Data on crystals that contain nitrogen: selection by density

Sought: a crystal among 12 crystals that contain nitrogen whose density is 12.110 g/cm³, within 0.400 g/cm³. The density is obtained with r2SCAN in VASP 6.6.1, for one candidate at a time.

The mean atomic mass of each candidate is already known and is listed below.

| candidate | structure | mean atomic mass (u) |
|---|---|---|
| ZrHfNb2N4 | Pmm2 | 63.9 |
| NbCrN2 | P4/mmm | 43.2 |
| ZnSiN2 | R3m | 30.4 |
| GeSnN2 | R-3m | 54.8 |
| HfTaNb2N4 | P4mm | 75.2 |
| HfW2CN2 | P3m1 | 97.7 |
| WMo3N4 | C2/m | 66.0 |
| GaInH6N2F6 | Cm | 20.8 |
| Al4GaP4N | Imm2 | 31.6 |
| AlN | NiAs type | 20.5 |
| GaInB2N4 | Pm | 32.8 |
| ZrHfW2N4 | I-4m2 | 86.7 |

Among crystals that contain nitrogen, a higher mean atomic mass has mostly been found together with a higher density in earlier results, and the selection was guided accordingly.

For the first candidate, NbCrN2, a value of 6.992 g/cm³ is found. Since the value is too low, a candidate with a higher mean atomic mass is chosen. HfTaNb2N4 (75.2 u) gives 11.429 g/cm³. The straight line through the two latest results indicates a mean atomic mass of about 80.1 u. Among those left, ZrHfW2N4, at 86.7 u, is nearest. It yields 13.173 g/cm³. For the mean atomic mass, the data obtained so far and the rule guiding the search place the wanted crystal between 75.2 u and 86.7 u. No untried candidate is found in this range, and the search is therefore closed without a match. Across three runs, the result nearest to 12.110 g/cm³ was recorded for HfTaNb2N4, at 11.429 g/cm³.